## Finding the pressure that gives TaRu2 (P6_422) a wanted lattice parameter c

Question: what pressure gives TaRu2 (P6_422) a lattice parameter c of 6.772 Å, within 0.002 Å? Runs at several settings with PBEsol in VASP answer it. Possible runs are restricted to the settings 0, 2, 4 and 6 GPa.

A first calculation at 0 GPa gives 6.787 Å. Current value: too high. Because pressure usually shortens the lattice parameters, the search moves toward 4 GPa. Result: 6.761 Å. A straight line through the last two runs reaches the target at about 2.3 GPa. The nearest available setting is 2 GPa, which gives 6.773 Å. That is close enough to the target 6.772 Å, and the search ends after three runs.